# Search over strain along [001] under uniaxial stress for a set volume per atom of YGaN2 (P-4m2)

Aim: find the strain along [001] under uniaxial stress at which YGaN2 (P-4m2) has a volume per atom of 14.904 Å³ (tolerance 0.005 Å³). Method: PBE, run in VASP. Calculations are limited to the settings -1.5, -0.75, 0, +0.75 and +1.5 %.

Began at 0 % and got 14.953 Å³. −0.75 % next, because the value is too high and stretching a crystal usually gives it more volume. Result: 14.930 Å³. Drawing a straight line through the last two points puts the target near −1.60 %. The closest setting on offer is −1.5 %. Result: 14.907 Å³. This is close enough to 14.904 Å³, so the search ends here, after three runs.